Screening crystals of three elements for a given band gap

Here we search 16 crystals of three elements for a band gap of 6.32 eV, allowing 0.30 eV. The calculations use GLLB-SC in GPAW and treat one candidate at a time. Before these calculations, the structures were relaxed with a different method, r2SCAN. For every candidate the mean atomic mass is known in advance, as listed below.

```
candidate  structure  mean atomic mass (u)
Ge2TeS            Cm                    76
VZn2N3        Cmc2_1                    37
Cd3HgSe4          Pm                   107
SiSnSe4          I-4                    77
Pb2SeS        P4/nmm                   131
NaBF4           Cmcm                    18
BaBrF         P4/nmm                    79
K2HgO2        I4/mmm                    62
CdPbSe2       I4/mcm                   119
Zn3MoN4         P2_1                    44
Cs2PtI6        Fm-3m                   136
LiIO3           P6_3                    36
In2CdS4          I-4                    67
SnSiO4          Pmma                    35
AlAgO2      P6_3/mmc                    42
GaBN2           P3m1                    27
```

The choice is guided by what earlier results show for crystals of three elements. Within this group, a higher mean atomic mass mostly comes with a smaller band gap. For NaBF4, the first crystal we calculate, the band gap is 14.64 eV. Since the value is too high, the next candidate should have a higher mean atomic mass. We take Cd3HgSe4, with 107 u, which gives 0.78 eV. From a linear estimate based on the last two runs, the target should lie at a mean atomic mass near 71 u. The closest candidate left is In2CdS4, with 67 u. Its result is 2.97 eV. The result is below the target. We therefore choose a candidate with a lower mean atomic mass, namely LiIO3 at 36 u, and obtain 6.15 eV. Since this falls within the tolerance, this crystal is the answer, found after four runs.